# Screening crystals of four elements for a chosen mean nearest-neighbour distance

I looked among 13 crystals of four elements for a mean nearest-neighbour distance of 2.6939 Å, within 0.0400 Å. The mean nearest-neighbour distance was calculated for one candidate after another, with rev-vdW-DF2 in VASP 6.6.1.

Below, each candidate is listed with its known mean atomic mass.

```
candidate   structure  mean atomic mass (u)
CdSnBiSb         Pmm2                 140.5
GaBi2SbTe6         Cm                 137.5
AlSnPS           P3m1                  52.2
CrPtTeS           R3m                 101.7
ScGa2BN4        P-6m2                  31.4
PdPtTeSe3          Pc                 111.0
CdSnBr2O2        P4mm                  70.5
TiAlSb2O6        Pmm2                  41.4
W2Mo2TeSe7         Pm                 103.3
ZrVMoS6          P3m1                  47.8
ZrBeTeC           R3m                  60.0
ZnCu2SnO4        I4mm                  46.9
NaAgB2C2        P-3m1                  29.4
```

I relied on a trend seen in earlier results for crystals of four elements: where the mean atomic mass is higher, the mean nearest-neighbour distance is mostly larger as well.

I started with CrPtTeS, which gives 2.3527 Å. Too low, so I looked for a higher mean atomic mass and took GaBi2SbTe6 (137.5 u). The result is 2.9605 Å. The linear estimate from the last two results is a mean atomic mass of about 121.8 u. Among the remaining crystals, PdPtTeSe3 with 111.0 u is nearest, and its result is 2.4913 Å. Outcome of the search: no crystal found. Judging from the results and the rule I followed, the mean atomic mass of the wanted crystal should lie between 111.0 u and 137.5 u, yet no remaining candidate has a value there. Closest result: PdPtTeSe3, 2.4913 Å.